## GaP (zinc blende): the biaxial strain in the (001) plane required for a given minimum direct gap

Calculations with GLLB-SC in GPAW were used to find the biaxial strain in the (001) plane at which GaP (zinc blende) has a minimum direct gap of 2.23 eV, within 0.03 eV. The calculations were done on structures that had previously been relaxed with PBE. The answer has to be looked for among -1.2, 0, +1.2 and +2.4 %, since runs are possible at these settings only.

The search was started at 0 %, where 2.69 eV was obtained.

Too high a value was obtained, and one run does not show which way to go. A second run at +2.4 % gave 2.22 eV. This lies within the tolerance, and the search was stopped after two runs.